Screening crystals that contain yttrium by band gap

Which of 12 crystals that contain yttrium has a band gap of 0.44 eV, within 0.10 eV? To find out, I calculated the band gap of the candidates one at a time with PBEsol in VASP. The following table gives the mean nearest-neighbour distance of the candidates, taken from earlier calculations.

| candidate | mean nearest-neighbour distance (Å) |
|---|---|
| YPt (Pnma) | 2.8542 |
| RbY2AgF8 (P2_1/m) | 2.2717 |
| Y2TaNbO8 (Pnc2) | 1.9803 |
| YGaRu3Bi (P-6m2) | 2.6756 |
| YSc4GaN6 (P4mm) | 2.1561 |
| YAl2Ga4InN8 (Cm) | 1.9403 |
| YInS2 (R3m) | 2.8112 |
| Y2AlN3 (I4/mmm) | 2.1229 |
| Y2Sc2GaN5 (Cm) | 2.1707 |
| Y4SeS3 (Pm-3m) | 2.7599 |
| YZnAgP2 (P3m1) | 2.5410 |
| LaYAl2S6 (R32) | 2.4495 |

To choose the next candidate, I relied on earlier results for crystals that contain yttrium: those with a larger mean nearest-neighbour distance mostly show a smaller band gap. I began with YSc4GaN6, whose band gap came out as 0.00 eV. That is too low, so I took a crystal with a smaller mean nearest-neighbour distance next: Y2TaNbO8, with a mean nearest-neighbour distance of 1.9803 Å. It gave 3.02 eV. From a linear estimate through the last two results, a mean nearest-neighbour distance of about 2.1305 Å would be needed. The nearest candidate left was Y2AlN3, at 2.1229 Å, giving 0.37 eV. The search can stop here, as this crystal matches the target value, 0.44 eV.